Screening crystals of space group I4/mmm for a target minimum optical phonon frequency

We search 13 crystals of space group I4/mmm for a minimum optical phonon frequency of 189 cm⁻¹, within 5 cm⁻¹, with one r2SCAN calculation in GPAW per candidate. Earlier calculations give the following values of volume per atom for the candidates.

```
candidate,volume per atom (Å³)
LuNi2Si2,14.3
Al3W,15.0
Zr2Au,21.1
ZrGa3,17.2
YRh2Si2,16.4
BaCu2S2,19.3
ZrCo2Si2,13.4
ZnCu2,12.2
WGe2,15.1
HfAu2,18.5
Zr2Cd,22.1
Al2Ru,13.8
LaB2,19.4
```

The choice uses the trend found earlier for crystals of space group I4/mmm: a larger volume per atom mostly comes with a lower minimum optical phonon frequency.

The first candidate, YRh2Si2, gives 135 cm⁻¹. This is too low, so a crystal with a smaller volume per atom follows: ZrCo2Si2 (13.4 Å³), which gives 171 cm⁻¹. Being too low, the result calls for a smaller volume per atom. ZnCu2, with 12.2 Å³, gives 188 cm⁻¹. This is the crystal sought, and the search ends.